### Search over number of layers for the electron affinity of GeSe (Pnma)

Target: an electron affinity of 3.43 eV for GeSe (Pnma), to within 0.02 eV. Variable: number of layers. Calculations: HSE06@PBE, GPAW. Structures: relaxed with rev-vdW-DF2 prior to the calculations reported here. Calculations are available only at 1, 2, 3 and 4 layers.

At 1 layer, the calculation yields 3.18 eV.

Run 1 was placed at a boundary setting and returned a value below the target. All remaining candidates lie on one side of it. The next run, at 3 layers, returned 3.42 eV. This satisfies the tolerance for the target value 3.43 eV, and the search ends after two runs.